The question was which of 9 crystals that contain titanium had a density of states near the Fermi level of 1.0 states/eV per atom, within 0.1 states/eV per atom. I calculated the density of states near the Fermi level for one candidate at a time with PBE in CP2K.

The volume per atom of each candidate was already known from earlier calculations:

| candidate | structure | volume per atom (Å³) |
|---|---|---|
| Ti2W | I4/mmm | 16.663 |
| Ti4PtSi3 | Pm | 15.705 |
| Ti2SiGe | P4/mmm | 15.322 |
| TiIrSi2 | Pmn2_1 | 14.282 |
| TiAl | C2/m | 16.341 |
| HfTi3CN3 | R3m | 10.272 |
| TiAgIrMo | Pmm2 | 15.723 |
| TiW2 | I4/mmm | 16.073 |
| Ti4Au3Ir | P4/mmm | 16.753 |

Earlier results for crystals that contain titanium showed that those with a larger volume per atom mostly had a higher density of states near the Fermi level, so I used that to guide the choice.

The first candidate was Ti2SiGe, and its density of states near the Fermi level came out as 0.6 states/eV per atom.

The result fell short, so the next pick was Ti4Au3Ir, which has a larger volume per atom (16.753 Å³). That gave 1.5 states/eV per atom.

A straight line through the last two results put the target at a volume per atom of about 15.958 Å³. Of the crystals left, TiW2 came nearest (16.073 Å³), and it gave 1.0 states/eV per atom.

The result was within the tolerance, so the search among the crystals ended here after three runs.